Calculations with PBEsol in CP2K 2026.2 are used to find the pressure at which the density of Ge4SnTe5 (I4/mmm) comes to 6.60 g/cm³, within 0.03 g/cm³. Runs are possible at 0, 2, 4 and 6 GPa and at no other settings.

A first run was made at 0 GPa, giving 6.19 g/cm³. Because pressure raises the density, a value that is too low indicates on which side the next setting should lie. The run is therefore made with 2 GPa. It gives 6.42 g/cm³. According to a straight line through the last two points, the target lies at about 3.6 GPa. A run at the nearest setting, 4 GPa, yielded 6.62 g/cm³. The result lies within the tolerance of the target, and no further runs are made. In total, three runs were required.